**Biaxial strain in the (001) plane required for a target density in ZrTiO4 (Pmma)**

This memo describes a search for the biaxial strain in the (001) plane at which ZrTiO4 (Pmma) has a density of 4.50 g/cm³, within 0.01 g/cm³. Each run is a calculation with r2SCAN in the unnamed code. Only the settings -4.5, -3, -1.5 and 0 % can be used for the calculations.

The search begins at 0 %. The result is 4.37 g/cm³. With the result too low, the choice of the next setting follows from the fact that stretching a crystal usually lowers its density. Running −1.5 % gives 4.41 g/cm³.

Drawing a straight line through the last two results gives about −4.9 % for the target. The closest setting that can be run is −4.5 %. It gives 4.50 g/cm³. This is within the tolerance, so the search ends here after three runs.

The table below lists every run described above, in the order in which they were carried out.

| strain (%) | density (g/cm³) |
|---|---|
| 0 | 4.37 |
| −1.5 | 4.41 |
| −4.5 | 4.50 |